# W2Se3S (C2/m): finding the biaxial strain in the (100) plane that gives a chosen mean nearest-neighbour distance

The task is to find the biaxial strain in the (100) plane that gives W2Se3S (C2/m) a mean nearest-neighbour distance of 2.482 Å, to within 0.001 Å. The mean nearest-neighbour distance is calculated with PBE+D3(BJ) in GPAW. The available runs are limited to 0, +1, +2 and +3 %.

Starting at 0 %, we obtain 2.469 Å. At this stage the value is too low. Because stretching a crystal usually moves its atoms apart, the search moves to +2 %. The result is 2.482 Å. This lies within the tolerance. The search ends here.